Screening crystals that contain cobalt for a target density

Search among 13 crystals that contain cobalt for a density of 5.73 g/cm³, tolerance 0.10 g/cm³. Method: rev-vdW-DF2 in VASP 6.6.1, one candidate per run.

The mean atomic mass of each candidate is already known:

| candidate | structure | mean atomic mass (u) |
|---|---|---|
| CoSnO3 | R-3 | 45 |
| LaCoSO2 | Pmm2 | 52 |
| CoN2 | CdI2 type | 29 |
| TlCo2S2 | I4/mmm | 77 |
| Fe3CoTe4 | P-4m2 | 92 |
| CoCuO4 | Amm2 | 31 |
| CoSbS3 | P4mm | 55 |
| CoBN2 | P-6m2 | 24 |
| ZrCoH3 | Cmcm | 31 |
| VCoTe4 | P-6m2 | 103 |
| CoAuAs4 | C2/m | 93 |
| CoPdSiGe | P4mm | 67 |
| CoAuBi4 | C2/m | 182 |

Earlier results for crystals that contain cobalt show that a higher mean atomic mass mostly goes with a higher density. This guides the choice. Run 1 is CoSnO3. The density comes out at 6.55 g/cm³. Too high, so we look for a lower mean atomic mass. CoCuO4 has 31 u. It gives 5.66 g/cm³. The target was 5.73 g/cm³. This crystal meets it, so the search stops.